Finding the share of Cd replaced by Be that gives CdTe (zinc blende) a chosen density

The share of Cd replaced by Be is varied until the density of CdTe (zinc blende), calculated with PBEsol in VASP, lies within 0.02 g/cm³ of 5.84 g/cm³. The choice is limited to 0, 25, 75 and 100 %, since runs are possible only there.

The search starts at 25 %, which gives 5.78 g/cm³.

This is too low, and one run does not show which way to go, so a second run follows at 100 %. It gives 5.13 g/cm³.

The last step went the wrong way, so the next run is at 0 %, on the other side. It gives 5.83 g/cm³.

This is within the tolerance, so the search ends after three runs.